InAgO2 (R-3m): finding the pressure that gives a target mean nearest-neighbour distance

At which pressure does the mean nearest-neighbour distance of InAgO2 (R-3m) come to 2.0843 Å, within 0.0050 Å? This is determined here by calculations with PET-OMAD-S, carried out in UPET. Runs can be performed at 0, 5, 10 and 20 GPa, and at no settings in between.

A first calculation at 0 GPa returns 2.0934 Å. At this point the result is too high. It is known that pressure usually brings the atoms closer together. This points the search toward 5 GPa, where the value is 2.0706 Å. Both neighbouring settings, 0 GPa and 5 GPa, miss the tolerance, although the target of 2.0843 Å lies between their results. The search therefore reports 0 GPa as the closest, with 2.0934 Å. Interpolating linearly between the two results gives an estimate of about 2.0 GPa.